Our goal is a crystal with a mean nearest-neighbour distance of 1.8494 Å, within 0.0600 Å, among 14 crystals that contain caesium. With PBEsol in VASP 6.6.1, we calculate one candidate at a time until we find one.

To guide the choice, the table below lists the mean atomic mass of each candidate, which is already known.

\begin{tabular}{lr}
\hline
candidate & mean atomic mass (u) \\
\hline
Cs2GeSnI6 (R3m) & 121.9 \\
Cs4CaPb3Br12 (Im-3m) & 107.6 \\
CsNbF6 (R-3) & 42.5 \\
Cs2NaScF6 (Fm-3m) & 44.8 \\
CsRbScTlCl6 (F-43m) & 68.0 \\
CsSeCN (Pnma) & 59.5 \\
Cs3ErBr6 (Fm-3m) & 104.5 \\
Cs2WBr3Cl3 (R3m) & 88.4 \\
Cs2CaV4O12 (P4/mmm) & 36.9 \\
Cs3NaCl4 (Pm-3m) & 70.4 \\
CsAuC2N2 (R-3) & 63.7 \\
CsNa2Bi (Heusler) & 97.0 \\
Cs2ZnSeSO6 (R3m) & 48.9 \\
Cs2PdC2 (P-3m1) & 79.3 \\
\hline
\end{tabular}

The choice of candidates is guided by earlier results for crystals that contain caesium, in which a higher mean atomic mass mostly comes with a larger mean nearest-neighbour distance.

The first candidate is CsRbScTlCl6, and the calculation gives 2.7990 Å.

Because the value is above the target, we look for a lower mean atomic mass and take CsNbF6 (42.5 u). Its result is 2.0551 Å.

The result lies above the target. Following the rule of thumb, we pick a crystal whose mean atomic mass is lower, namely Cs2CaV4O12 (36.9 u), and obtain 1.8814 Å.

This matches the target of 1.8494 Å, so the search stops after three runs.